The aim here is to find the biaxial strain in the (001) plane at which Cu2NF (P-4m2) attains a density of 5.58 g/cm³, to within 0.01 g/cm³. The density is computed with PET-OMat-S in UPET. No settings other than -1.5, 0, +1.5 and +3 % were considered in the runs.

A first calculation at −1.5 % gives a value of 5.68 g/cm³.

The current value is too high, and the physics offers a clear guide here: stretching a crystal usually lowers its density. Following this, the search turns to +1.5 %, where the value is 5.48 g/cm³.

From a linear estimate based on the last two runs, the target should lie near 0.0 %. A run at the nearest available setting, 0 %, gives 5.58 g/cm³.

With the result now inside the tolerance, the search ends. It required three runs in all.